Screening crystals of space group P4mm for a chosen density

The search covers 10 crystals of space group P4mm, looking for a density of 7.5 g/cm³ within 0.3 g/cm³. I calculated the density for one candidate at a time, with SevenNet-0 in SevenNet 0.13.0.

What we did know from the start is the mean atomic mass of each crystal:

| candidate | mean atomic mass (u) |
|---|---|
| ZrHfIr6B | 159.3 |
| BaYCuAgO5 | 53.1 |
| Al5Ni3CuIr | 56.7 |
| MgTiO3 | 24.0 |
| BaSrTiRuO6 | 47.0 |
| ZrPbS2F2 | 66.8 |
| MnFe2Pd5Pt2 | 108.9 |
| TiAlCoCu | 49.3 |
| SrCaMn2Bi4 | 134.2 |
| TiTaNbCo9 | 71.0 |

A helpful pattern from earlier work on crystals of space group P4mm is that those with a higher mean atomic mass mostly have a higher density. We can use that to decide which candidate to try. The first candidate is TiTaNbCo9, and its density comes out at 9.9 g/cm³. Too high, so the next choice is a crystal whose mean atomic mass is lower. That is TiAlCoCu, at 49.3 u, and it comes out at 6.2 g/cm³. The last two results, joined by a straight line, reach the target at a mean atomic mass near 56.9 u. Al5Ni3CuIr is the nearest remaining candidate, at 56.7 u, and comes out at 7.4 g/cm³. This crystal is the answer, since its result is within the tolerance of the target.